The density of SiGeP2 (P3m1) is to be brought to 2.972 g/cm³, within 0.010 g/cm³, by adjusting the pressure. Each setting is calculated with rVV10 using Quantum ESPRESSO. Calculations are available only at the following settings: 0, 0.5, 1 and 2 GPa.

The search begins at 1 GPa, which gives 2.933 g/cm³.

The next run uses 2 GPa and gives 3.006 g/cm³. This choice follows from the value so far being too low, since pressure raises the density.

Between the adjacent settings 1 GPa and 2 GPa the result passes through the target of 2.972 g/cm³, but neither value is within the tolerance, so no setting is found. Of the two, 2 GPa comes closest, at 3.006 g/cm³. By linear interpolation the target corresponds to approximately 1.53 GPa.